## Searching among crystals of space group Cm for a target mean nearest-neighbour distance

Looking for a mean nearest-neighbour distance of 2.141 Å within 0.030 Å among 13 crystals of space group Cm, calculating one candidate at a time with MACE-MPA-0 in MACE.

The candidates with their known mean atomic mass:

```json
[
  {"candidate": "Hf2Ta3CrC6", "mean atomic mass (u)": 85.3},
  {"candidate": "ScAlGa2In2N6", "mean atomic mass (u)": 43.8},
  {"candidate": "ZrHf2Ti3N6", "mean atomic mass (u)": 56.3},
  {"candidate": "ZnCdO2", "mean atomic mass (u)": 52.4},
  {"candidate": "TaWSi2Ge2", "mean atomic mass (u)": 94.4},
  {"candidate": "Al6PN5", "mean atomic mass (u)": 21.9},
  {"candidate": "AlIn2As3", "mean atomic mass (u)": 80.2},
  {"candidate": "Li2GeSe3", "mean atomic mass (u)": 53.9},
  {"candidate": "Al3InN4", "mean atomic mass (u)": 31.5},
  {"candidate": "YSc2Ga3N6", "mean atomic mass (u)": 39.3},
  {"candidate": "GaIn5As6", "mean atomic mass (u)": 91.1},
  {"candidate": "Sc3Zn2InO8", "mean atomic mass (u)": 36.3},
  {"candidate": "ZnCd3Hg2O6", "mean atomic mass (u)": 75.0}
]
```

Among crystals of space group Cm, a higher mean atomic mass mostly goes with a larger mean nearest-neighbour distance in earlier results. We use that to guide the choice.

We started with Al3InN4. Its mean nearest-neighbour distance comes out at 1.930 Å.

Below target. Next is ZnCdO2, with a higher mean atomic mass (52.4 u). Result: 2.053 Å.

The linear estimate points to a mean atomic mass of about 67.4 u. Closest among the rest is ZnCd3Hg2O6, with 75.0 u. Result: 2.136 Å.

So this crystal is the one the search was after. Done after three runs.